### Formation energy of crystals of space group Cmmm: search for a set value

We seek, among 9 crystals of space group Cmmm, one whose formation energy is -2.95 eV/atom within 0.10 eV/atom, calculating the formation energy of one candidate at a time with r2SCAN in VASP 6.6.1. The table lists the volume per atom of each candidate as obtained in earlier calculations.

```
candidate	volume per atom (Å³)
TiSi3O8	8.44
NaLiTa2O6	11.64
WMoS2O2	14.39
NbW3	16.38
AuPt3	15.82
NbRe	16.11
TaNb	18.08
Al4RuMo	14.45
Fe6Co5Ni	11.40
```

Among crystals of space group Cmmm, a larger volume per atom has mostly gone with a higher formation energy in earlier results. The choice of candidate follows this trend.

First, TaNb. Result: 0.00 eV/atom.

Too high. Next candidate, smaller in volume per atom: Fe6Co5Ni (11.40 Å³), with -0.18 eV/atom.

Too high, so a crystal with a smaller volume per atom is next: TiSi3O8, with volume per atom 8.44 Å³. It gives -2.96 eV/atom.

The target is -2.95 eV/atom, and this crystal meets it. Total: three runs.